Among 10 crystals that contain zinc, which has a longitudinal speed of sound of 9.442 km/s, within 0.100 km/s? To find out, we calculated the longitudinal speed of sound of one candidate at a time with SevenNet-l3i5+D3(BJ) in SevenNet 0.13.0. Before the search, the mean atomic mass of each candidate was already available. It is listed below.

```
candidate,structure,mean atomic mass (u)
Mg3Zn2CdTe6,Cm,90.14
Mg3ZnCd2Se3S3,P31m,58.02
ZnHgSeS,R3m,94.25
HfZn2PbO6,R3,61.24
Zn3Cd2Te5,R3m,105.90
ZnCdSe2,P3m1,83.93
MgZnSi2O6,Pmc2_1,24.18
ZnO,wurtzite,40.69
Zn3CdHg2S6,Cm,75.17
ZnCdSe2,P-4m2,83.93
```

For crystals that contain zinc, earlier results indicate that the longitudinal speed of sound is mostly lower where the mean atomic mass is higher. The choice of candidates follows this trend.

The first candidate is ZnCdSe2 (P-4m2), whose longitudinal speed of sound comes out as 3.697 km/s. Since the result is too low, we moved to a lower mean atomic mass and calculated MgZnSi2O6 (24.18 u), obtaining 9.433 km/s. This crystal satisfies the target of 9.442 km/s, which ends the search.